Among 16 crystals that contain phosphorus, a crystal with a minimum direct gap of 0.958 eV, within 0.080 eV, is sought. Candidates are calculated one after another with LDA (VWN), using FLEUR. The underlying structures are those obtained from an earlier relaxation with r2SCAN. The table below gives the known mean atomic mass of every candidate.

| candidate | structure | mean atomic mass (u) |
|---|---|---|
| RbCdP | P4/nmm | 76.28 |
| AlP | zinc blende | 28.98 |
| CuAg2PS4 | I-4 | 54.81 |
| AlBP2 | P3m1 | 24.93 |
| Al2GaInP4 | Amm2 | 45.30 |
| LaZnPO | R-3m | 62.82 |
| Ga3InP4 | P-43m | 55.99 |
| InP | zinc blende | 72.90 |
| B2SbP | P-4m2 | 43.59 |
| CuPN2 | I-42d | 30.63 |
| AlP | wurtzite | 28.98 |
| B2AsP | P-4m2 | 31.88 |
| LaCdPO | R-3m | 74.57 |
| Ca4P2O | I4/mmm | 34.04 |
| AlInP2 | P-4m2 | 50.94 |
| ZnGeP2 | I-42d | 49.99 |

In earlier results for crystals that contain phosphorus, the mean atomic masses and minimum direct gaps mostly move in opposite directions: a higher mean atomic mass goes with a smaller minimum direct gap. The search draws on this.

For InP, the first candidate, the result is 0.359 eV.

As the value is too low, a candidate with a lower mean atomic mass is selected, namely Ga3InP4, with 55.99 u. Its result is 1.016 eV.

This lies within the tolerance, and the crystal is accordingly the one being looked for.